Setting the lattice parameter a of FeCo2NiB4 (Pm) by variation of pressure

Task: find the pressure at which FeCo2NiB4 (Pm) has a lattice parameter a of 3.889 Å (tolerance 0.003 Å). Calculations are run with PET-OMat-S in UPET. No settings other than 0, 4, 8 and 16 GPa can be run.

At 16 GPa, 3.860 Å is obtained. Because pressure usually shortens the lattice parameters, and the value obtained so far is too low, the search was moved to 8 GPa. This run gave 3.888 Å. This meets the target of 3.889 Å within the tolerance. No further runs were made.